This search looks for a band gap of 1.7 eV, within 0.1 eV, among 9 films that contain magnesium. Each candidate is calculated in turn, using PBE in the unnamed code.

The following table gives the known mean nearest-neighbour distance of the candidates. All values are from earlier calculations.

```
candidate	crystal structure	film	mean nearest-neighbour distance (Å)
CaMgSb4(010)	–	9 Å, Mg at the surface	2.97
Mg2Cu3Au(001)	–	13 Å, Mg at the surface	2.60
MgSiP2(110)	I-42d	4.1 Å	2.24
K2MgMnF6(110)	C2/m	9.3 Å	2.12
MgS2(11-20)	R-3m	21.9 Å	2.26
SrMgO2(001)	Pnma	17.1 Å	2.12
MgZn2CdO4(110)	Amm2	7.7 Å	1.94
MgTiTlAg(110)	F-43m	9.6 Å	2.85
Mg2SnO4(100)	Pbam	13.0 Å	2.02
```

The choice follows a trend seen in earlier results for films that contain magnesium. When the mean nearest-neighbour distance is larger, the band gap is mostly smaller.

First candidate: CaMgSb4(010). Result: 0.0 eV.

Below the target, so we move to a smaller mean nearest-neighbour distance. MgS2(11-20) has 2.26 Å and gives 1.0 eV.

This is too low. So a crystal with a smaller mean nearest-neighbour distance is next: Mg2SnO4(100), with 2.02 Å. It gives 1.7 eV.

This is the crystal the search looked for.